# Screening films that contain sulfur for a target electron affinity

Target: an electron affinity of 2.598 eV, within 0.040 eV, among 11 films that contain sulfur. Candidates are calculated one at a time with LDA in Quantum ESPRESSO.

Mean nearest-neighbour distance from earlier calculations, by candidate:

| candidate | crystal structure | film | mean nearest-neighbour distance (Å) |
|---|---|---|---|
| Zn2GeS4(101) | I-42m | 4.7 Å | 2.1928 |
| Zn5Se2S3(11-20) | R3m | 7.6 Å | 2.2778 |
| SrS(001) | rock salt | 14.8 Å | 2.9236 |
| PdS2(010) | Pbca | 5.6 Å | 2.1501 |
| Si4SO7(110) | – | 12 Å, S at the surface | 1.6338 |
| Cd2SeS(100) | Pmn2_1 | 8.3 Å | 2.4792 |
| Pb5SeS4(100) | I4/mmm | 8.3 Å | 2.7261 |
| IrSbS(100) | Pmn2_1 | 3.8 Å | 2.3531 |
| Hg3TeS2(11-20) | P3m1 | 4.3 Å | 2.4929 |
| FeS2(001) | – | 8 Å, S at the surface | 2.1332 |
| ZrPbS3(010) | Pnma | 5.6 Å | 2.4662 |

Guide for the choice: in earlier results on films that contain sulfur, those with a larger mean nearest-neighbour distance mostly had a smaller electron affinity.

Starting with Zn5Se2S3(11-20), the calculation gives 3.798 eV. Above target. SrS(001), whose mean nearest-neighbour distance is larger at 2.9236 Å, gives 2.589 eV. With a target of 2.598 eV, this crystal meets the criterion, and no further crystals are needed.